For CdSiGeSnO7 (P1), the transverse strain is to reach -0.38 %, within 0.09 %. The strain along [010] under uniaxial stress needed for this is found with r2SCAN calculations in VASP. Runs are available only at -2.4, -1.2, +1.2 and +2.4 %.

Starting at -1.2 %, the value is 0.44 %. The result so far is too high. Since a crystal that is stretched in one direction usually shrinks across it, the next setting is +2.4 %. It gives -0.88 %. A straight line through the last two points crosses the target at about +1.0 %. The run at +1.2 %, the nearest setting, gives -0.44 %. This meets the target of -0.38 % within the tolerance. The search is complete.